Crystals that contain oxygen screened for a target minimum direct gap

Calculations with mBJ in VASP are used to search 13 crystals that contain oxygen. The target is a minimum direct gap of 2.983 eV, with a tolerance of 0.060 eV. One candidate is calculated at a time. Each structure had first been relaxed with a different method, rev-vdW-DF2.

The mean atomic mass requires no new calculation. The table shows it for every candidate.

| candidate | mean atomic mass (u) |
|---|---|
| CdSnO2 (P4/nmm) | 65.8 |
| CdSnO2 (Cm) | 65.8 |
| ZnSnO2 (P4/nmm) | 54.0 |
| MgCdO2 (P4/nmm) | 42.2 |
| CdSnO2 (P2_1/m) | 65.8 |
| CdPbO2 (C2/m) | 87.9 |
| ZnGeO2 (Cmc2_1) | 42.5 |
| Zn3CO (R32) | 44.8 |
| ZnSnO2 (P4mm) | 54.0 |
| GeSnO2 (Cm) | 55.8 |
| GeSnO2 (P4mm) | 55.8 |
| ZnSnO2 (P2_1/m) | 54.0 |
| Mg3GeO4 (Cm) | 26.2 |

Earlier results suggest a rule that holds for crystals that contain oxygen. Where the mean atomic mass is higher, the minimum direct gap is mostly smaller. We follow this rule in choosing candidates.

First, ZnSnO2 (P4/nmm) is calculated. Its minimum direct gap is 1.465 eV. The value is too low. A lower mean atomic mass is called for, so Mg3GeO4 comes next (26.2 u). The result is 3.650 eV. The result lies above the target. We therefore turn to a crystal with a higher mean atomic mass: MgCdO2, at 42.2 u. Its value is 3.017 eV. The search is complete after three runs. This is the crystal sought.